# Sb2Se3 (Pnma): strain along [010] under uniaxial stress required for a given volume per atom

Task: find the strain along [010] under uniaxial stress at which the volume per atom of Sb2Se3 (Pnma) reaches 26.43 Å³, within 0.01 Å³. Calculations use PBE+D3(BJ) in VASP 6.6.1. The available settings are limited to -0.75, 0, +0.75 and +1.5 %, and no runs are possible in between.

The initial calculation is made at 0 % and returns 26.35 Å³. Status: the value is too low. It is known that stretching a crystal usually gives it more volume. Setting +1.5 % lies on the side this indicates, and its result is 26.47 Å³. Fitting a straight line to the last two results puts the target near +1.00 %. A run at +0.75 %, the nearest available setting, yields 26.41 Å³. No available setting meets the target. Settings +0.75 % and +1.5 % are adjacent and bracket 26.43 Å³, yet both miss it by more than the tolerance. Closest result: +0.75 %, with 26.41 Å³. A straight line between the two results crosses the target near +1.00 %.

The table below lists all runs described above, in the order in which they were made.

\begin{tabular}{lr}
\hline
strain (\%) & volume per atom (Å³) \\
\hline
0 & 26.35 \\
1.5 & 26.47 \\
0.75 & 26.41 \\
\hline
\end{tabular}